Here the question is which of 10 crystals of space group C2/m gives a Debye temperature of 272 K. A deviation of 20 K is allowed. The Debye temperature is calculated candidate by candidate, using PBEsol in the unnamed plane-wave code.

For each candidate, the volume per atom has already been calculated. The values are collected below.

| candidate | volume per atom (Å³) |
|---|---|
| Ca2Mg4Te5S | 26.03 |
| TaAsP | 16.51 |
| Sc4AlInN6 | 10.94 |
| Ca2Mg4TeS5 | 20.38 |
| ScGa4In3O12 | 11.41 |
| Al2Ga2SnO8 | 11.21 |
| Sc2InCu3O6 | 12.93 |
| Y2Si2Se7 | 27.33 |
| Ca2TiMn2O8 | 11.60 |
| YAl4N5 | 9.68 |

Among crystals of space group C2/m, a larger volume per atom mostly goes with a lower Debye temperature. Earlier results show this. We use it to pick the next candidate.

Start with Al2Ga2SnO8. The calculation gives 573 K. The result is above the target. A crystal with a larger volume per atom is needed. Ca2Mg4TeS5 has a volume per atom of 20.38 Å³, and it gives 439 K. The value is too high. The next crystal, Ca2Mg4Te5S, has a larger volume per atom: 26.03 Å³. It gives 282 K. This crystal meets the target of 272 K. The search is complete.